Target: a density of 4.21 g/cm³ for GaP (R-3m), within 0.01 g/cm³. To get there, the biaxial strain in the (11-20) plane is changed and each run is calculated in UPET with PET-OMAD-S. Calculations are limited to -1, 0, +1 and +2 %.

Starting at 0 %, the calculation gives 4.16 g/cm³. So far the value is too low. Known from physics: stretching a crystal usually lowers its density. Next run uses -1 % and gives 4.21 g/cm³. That is within the tolerance of the target, so the search stops here.